The question here is at which pressure the volume per atom of Al8Sb4AsP3 (R3m) reaches 23.67 Å³, to within 0.09 Å³. We answer it with CHGNet 0.3.0 calculations in the chgnet package. Any answer must be taken from the settings that can actually be run, which are 0, 1.5, 3 and 4.5 GPa.

We start at 4.5 GPa, which gives 23.19 Å³.

The current value is too low. It is known that pressure lowers the volume per atom, so 3 GPa is the sensible next step. The run at 3 GPa gives 23.72 Å³.

That is close enough to the target of 23.67 Å³, and the search stops after two runs.

Between the runs, the value would be exactly 23.67 Å³ at about 3.14 GPa, by interpolation.